Screening tungsten-doped crystals for a chosen change in volume per atom

Among 12 tungsten-doped crystals, I looked for one with a change in volume per atom of -0.4 % (within 0.1 %), calculating the candidates one after another with EAM in LAMMPS. For each candidate, the distance to the site's neighbours is known from previous calculations and is shown below.

| candidate | crystal structure | defect | mean distance to neighbours (Å) |
|---|---|---|---|
| Mo | bcc | W-doped, cell of 32 atoms | 2.7331 |
| TaAlCo2 | Heusler | W-doped, cell of 32 atoms | 2.6089 |
| Co | fcc | W-doped, cell of 27 atoms | 2.5523 |
| TaCo2 | cubic Laves | W-doped, cell of 24 atoms | 2.4931 |
| Fe | bcc | W-doped, cell of 32 atoms | 2.5232 |
| Ag | fcc | W-doped, cell of 27 atoms | 2.8779 |
| Re | hcp | W-doped, cell of 36 atoms | 2.7686 |
| TiMo3 | Pm-3n | W-doped, cell of 32 atoms | 2.9504 |
| Au | fcc | W-doped, cell of 27 atoms | 2.8770 |
| Ta | bcc | W-doped, cell of 32 atoms | 2.8640 |
| ZrAl | WC type | W-doped, cell of 36 atoms | 3.0467 |
| Pd | fcc | W-doped, cell of 27 atoms | 2.7642 |

Earlier results for tungsten-doped crystals show that those with a larger distance to the site's neighbours mostly have a smaller change in volume per atom, which helps guide the choice of the next candidate.

First up is W-doped TaAlCo2, with a result of 0.0 %.

That is too high, so the next candidate should have a distance to the site's neighbours that is larger: W-doped Mo, with 2.7331 Å. It gives 0.1 %.

The result for W-doped Mo moved away from the target, against the rule of thumb, so the distance to the site's neighbours is evidently not all that matters. The search continues regardless. As the result lies above the target, the search continues with W-doped Ta, where the distance to the site's neighbours is larger at 2.8640 Å, and obtains -0.5 %.

Since this meets the target value -0.4 %, the search is finished.